# Bulk modulus as the selection criterion among crystals that contain sodium

Among 12 crystals that contain sodium, one with a bulk modulus of 10.1 GPa, within 2.0 GPa, was sought. Candidates were calculated one after another with WC in SIESTA.

The volume per atom of each candidate was known from earlier calculations and is listed below.

```
candidate          volume per atom (Å³)
NaLiCu2Se2 (P4mm)                  17.6
Na2HgSI (P4/mmm)                   29.8
Na5Li3 (Im-3m)                     30.6
Na4HgSb2 (R-3m)                    33.0
KNa3O2 (Pn-3m)                     16.4
Na2ZnHgH6 (Fm-3m)                  10.9
NaH (rock salt)                    13.9
NaAuCl2 (P4/mmm)                   20.8
NaSbSe2 (R-3m)                     25.8
NaYS2 (R-3m)                       22.3
NaLi7 (Im-3m)                      22.4
Na3BrCl2 (Immm)                    23.8
```

Earlier data on crystals that contain sodium linked a larger volume per atom with a lower bulk modulus in most cases. This relation, limited to crystals that contain sodium, directed the search.

1. Candidate 1, NaLiCu2Se2, gave a bulk modulus of 41.6 GPa.
2. Too high. A larger volume per atom was sought, and Na5Li3, at 30.6 Å³, gave 9.2 GPa.

This was the crystal sought, and the search for 10.1 GPa ended after two runs.